Step by step: screening crystals that contain cadmium for their band gap

The task is to pick, from 13 crystals that contain cadmium, the one whose band gap is 2.194 eV within 0.080 eV. We work through the candidates one by one, using PBEsol in GPAW 26.7.0. The geometry of each crystal comes from an earlier relaxation with PBE, a separate method. For every candidate, the mean atomic mass is already known. The table lists it.

| candidate | structure | mean atomic mass (u) |
|---|---|---|
| Zn3Cd | Pmm2 | 77.14 |
| CdS | rock salt | 72.23 |
| ZnCd3Se4 | P3m1 | 89.81 |
| CdPbTe2 | Pmn2_1 | 143.70 |
| CdHgTeSe | R3m | 129.89 |
| Cd2SnF6 | Cmcm | 50.84 |
| Zn2Cd2SeS3 | Fmm2 | 66.34 |
| CdZnS2 | P3m1 | 60.48 |
| MnCdPb2O4 | P4/mmm | 80.72 |
| CdSe | rock salt | 95.69 |
| CdPbSe2 | P4/mmm | 119.39 |
| CdSnO3 | Pnma | 55.82 |
| HfTiCd2O6 | R3 | 54.72 |

When we look at earlier results for crystals that contain cadmium, a higher mean atomic mass tends to go with a smaller band gap. That gives us a sensible way to choose. To begin, we take ZnCd3Se4, which gives 0.433 eV. Too low. The next candidate should have a lower mean atomic mass, so we take Cd2SnF6, at 50.84 u, and get 2.164 eV. This crystal matches the target closely enough, and the search is complete.